Biaxial strain in the (010) plane needed for a chosen mean nearest-neighbour distance in TiTaAl6 (Cmmm)

For TiTaAl6 (Cmmm), we look for the biaxial strain in the (010) plane that brings the mean nearest-neighbour distance to 2.75 Å, to within 0.01 Å, using r2SCAN calculations in VASP. The available settings are limited to -3, -1.5, 0, +1.5 and +3 %.

Run one is at 0 % and comes out at 2.70 Å. So far the result is too low, and stretching a crystal usually moves its atoms apart. That points to +3 %, and the run there gives 2.78 Å. Using a straight line through the two latest runs, the estimate is about +1.9 %. The nearest setting available is +1.5 %. Result: 2.74 Å. This result is within tolerance, and the search is done.